Among 10 films that contain rubidium, the one with an ionisation energy of 5.297 eV, within 0.100 eV, is sought. Candidates are calculated one after another with PBE, using VASP 6.6.1. The table below lists the band gap of each candidate as obtained in earlier calculations.

| candidate | crystal structure | film | band gap (eV) |
|---|---|---|---|
| RbNaICl(110) | P4mm | 6.5 Å | 4.05 |
| Rb4AuIrC4(11-20) | P-3m1 | 5.5 Å | 0.27 |
| CsRbICl(11-20) | R3m | 5.1 Å | 3.75 |
| Rb2KScH6(110) | Fm-3m | 13.0 Å | 2.72 |
| Cs2RbTlI4(11-20) | – | 11 Å, Tl at the surface | 3.49 |
| RbKIBr(110) | P4/mmm | 7.1 Å | 4.05 |
| RbScO2(11-20) | P6_3/mmc | 6.6 Å | 2.30 |
| RbCuTe(100) | P4/nmm | 7.1 Å | 0.89 |
| Cs2Rb2Se3S3(010) | Cm | 15.9 Å | 1.05 |
| Rb2PdC2(11-20) | P-3m1 | 10.9 Å | 1.00 |

Earlier results for films that contain rubidium show that a larger band gap mostly goes with a higher ionisation energy. This tendency guided the choice of candidates.

For the first candidate, Rb4AuIrC4(11-20), the ionisation energy comes out as 1.104 eV. The result lies below the target, so RbNaICl(110), whose band gap is larger at 4.05 eV, is calculated next. It yields 5.913 eV. A linear estimate based on the two most recent results suggests a band gap near 3.57 eV. Calculated next is Cs2RbTlI4(11-20), the nearest remaining at 3.49 eV, giving 5.334 eV. This crystal is therefore the one sought.